Problem: which of the 11 crystals that contain sodium has a formation energy of -0.425 eV/atom, to within 0.060 eV/atom? The formation energy is calculated with PBE in VASP, one candidate at a time.

The candidates and their mean nearest-neighbour distances, as found in earlier calculations, are given in the table.

| candidate | structure | mean nearest-neighbour distance (Å) |
|---|---|---|
| Cs2NaAuCl6 | I4/mmm | 2.6848 |
| Na3TaH6O7 | R3 | 1.4741 |
| NaNbO2 | R-3m | 2.2205 |
| Na5In3O4 | C2/m | 2.2686 |
| NaLi3Br4 | Pm-3m | 2.8347 |
| Na2BiSbSeS3 | Imm2 | 2.8011 |
| Na4TaSb3O12 | P-1 | 2.0683 |
| NaCrSeS | R3m | 2.5778 |
| Na2TaBiO6 | P4/mmm | 2.1680 |
| NaCuSn | P6_3/mmc | 2.8712 |
| Na3Bi | P6_3/mmc | 3.1975 |

Among crystals that contain sodium, a larger mean nearest-neighbour distance has mostly gone with a higher formation energy in earlier results, and we use this to choose.

We begin with Na3TaH6O7, which gives -1.625 eV/atom.

Too low, so Na5In3O4 is tried next, with its larger mean nearest-neighbour distance of 2.2686 Å. Result: -0.880 eV/atom.

Linearly, the target corresponds to a mean nearest-neighbour distance of about 2.7538 Å. Among the remaining crystals, Na2BiSbSeS3, with 2.8011 Å, is nearest. It gives -0.663 eV/atom.

The value is too low. Moving to a larger mean nearest-neighbour distance, NaLi3Br4 (2.8347 Å) gives -1.599 eV/atom.

For NaLi3Br4 the value moved the wrong way, so the mean nearest-neighbour distance is clearly not the only factor. The search carries on. Since the value falls short of the target, we choose a larger mean nearest-neighbour distance: Na3Bi (3.1975 Å), which gives -0.386 eV/atom.

We have found the crystal matching -0.425 eV/atom, after five runs.